### Which strain along [1-100] under uniaxial stress gives MgB2 (P6/mmm) the wanted minimum optical phonon frequency

Question: at which strain along [1-100] under uniaxial stress does the minimum optical phonon frequency of MgB2 (P6/mmm) reach 325 cm⁻¹, within 1 cm⁻¹? Answered by calculations with r2SCAN in the unnamed code. Runs can be set up at 0, +1.5, +3 and +4.5 %. Intermediate settings are not possible.

Starting at 0 %, the result is 343 cm⁻¹. The starting setting was the end of the available range, and its value was too high. The search can move in one direction only. Next: +1.5 %, giving 334 cm⁻¹. A linear estimate gives about +3.0 %. Run at +3 %, nearest possible: 324 cm⁻¹. The target was 325 cm⁻¹, and this result is within tolerance. Done.